### Notes on pressure and the target volume per atom of TaS2 (CdI2 type)

Target: a volume per atom of 17.25 Å³ for TaS2 (CdI2 type), within 0.10 Å³. To get there, the pressure is changed and each run is calculated in VASP with PBE+D3(BJ). Runs can be done only at 0, 2, 4 and 8 GPa.

First run at 0 GPa: 18.48 Å³. Pressure lowers the volume per atom. With the value too high, that points to 2 GPa as the next setting. Result: 17.80 Å³.

A straight line through the last two runs reaches the target at about 3.6 GPa. The nearest available setting is 4 GPa, which gives 17.29 Å³. Target reached, and the search ends after three runs.